Target: a band gap of 4.304 eV for ZnH8Br2N4 (C2/m), within 0.007 eV. Setting varied: biaxial strain in the (001) plane. Method: LDA in SIESTA. Keep in mind that the geometries come from an earlier relaxation with r2SCAN. Keep in mind that the calculations are available at -1, 0, +1 and +2 % and at no other settings.

Run 1 is at 0 % and yields 4.286 eV. Since the value is too low and one run says nothing about direction, we add a run at +1 %, which yields 4.235 eV. That moved away from the target. We switch to the other side and run at -1 %, which gives 4.303 eV. That meets the target within the tolerance, which ends the search after three runs.